At what biaxial strain in the (10-10) plane does the mean nearest-neighbour distance of ZrTiN2 (P-6m2) come to 2.1529 Å, within 0.0004 Å? To find out, we ran LDA calculations in VASP at several settings. Only the settings 0, +1, +2 and +3 % are available for runs, so the search is limited to these.

The first run, at 0 %, gives 2.1616 Å. Since the extreme setting we began with gave a value that was too high, the search could only proceed in one direction. Running +1 % next gave 2.1589 Å.

A straight line through the last two runs reaches the target at about +3.2 %. The nearest available setting is +3 %, and it gives 2.1532 Å. That is close enough to the target of 2.1529 Å, and no further runs are needed.